This search determines the pressure that brings the lattice parameter b of PH20C20S12O4F6 (P-1) to 8.676 Å, within 0.070 Å. Calculations use rVV10 and are performed in Quantum ESPRESSO 7.5. Runs are available only at the following settings: 0, 1.5, 3 and 6 GPa.

First run: setting 0 GPa, result 8.899 Å. The current result is too high. It is known that pressure usually shortens the lattice parameters. Accordingly, 1.5 GPa is chosen next. Result: 8.533 Å. 0 GPa and 1.5 GPa are neighbouring settings, and the target of 8.676 Å lies between their results. Neither result is within the tolerance. The closer one is obtained with 1.5 GPa: 8.533 Å. Linear interpolation between the two results reaches the target at about 0.9 GPa.